**Choosing the pressure that gives PbTe (rock salt) its target density**

Which pressure gives PbTe (rock salt) a density of 8.88 g/cm³, within 0.02 g/cm³? Runs with LDA in GPAW 26.7.0 settle this. The runs are restricted to 0, 0.5, 1, 1.5 and 2 GPa, and no other settings are available.

Run 1 at 2 GPa: 8.95 g/cm³. So far the result is too high, and pressure raises the density. This points to 1 GPa, where we obtain 8.79 g/cm³.

A straight line through the two latest results meets the target near 1.56 GPa, so the next run is at 1.5 GPa: 8.87 g/cm³. This falls within the tolerance, which ends the search.